Share of Ti replaced by Al as a control parameter for the linear thermal expansion coefficient at 300 K of TiB2 (P6/mmm)

For TiB2 (P6/mmm), the share of Ti replaced by Al required to bring the linear thermal expansion coefficient at 300 K to 8.11 ×10⁻⁶/K, within 0.20 ×10⁻⁶/K, was established by a series of PBEsol calculations with VASP. Runs can be performed only at the settings 0, 33.3, 66.7 and 100 %, and no intermediate values are accessible.

The first calculation, performed at 33.3 %, yielded 5.84 ×10⁻⁶/K. As the result fell short of the target and one run does not indicate the direction, a second calculation was performed at 0 %, yielding 4.63 ×10⁻⁶/K. Linear estimation from the last two runs gives approximately 96 %. The calculation was therefore performed at 100 %, the nearest setting available, and gave 9.19 ×10⁻⁶/K. The target is reached at about 76 % according to a straight line through the last two results. At 66.7 %, the closest available setting, 8.11 ×10⁻⁶/K was found. Agreement within the tolerance was thereby reached after four runs, and the search was ended.

The following table collects every run described in this section, in the sequence in which it was carried out.

| share replaced (%) | linear thermal expansion at 300 K (×10⁻⁶/K) |
|---|---|
| 33.3 | 5.84 |
| 0 | 4.63 |
| 100 | 9.19 |
| 66.7 | 8.11 |